At which share of In replaced by Al does the volume per atom of Sc3In2N5 (R-3m) reach 10.932 Å³, within 0.080 Å³? PBEsol calculations in VASP 6.6.1 answer this. The answer is limited to the computed settings, which are 0, 25, 50, 75 and 100 %.

First run: 25 %, giving 11.341 Å³.

Above target, direction unknown: a run at 75 % gives 10.491 Å³.

By linear estimate from the last two runs, the target lies near 49 %. The run at 50 %, the closest setting available, gives 10.939 Å³.

This is within the tolerance of the target, and the search ends after three runs.

The table below gives every run in the order it was made.

```
share replaced (%),volume per atom (Å³)
25,11.341
75,10.491
50,10.939
```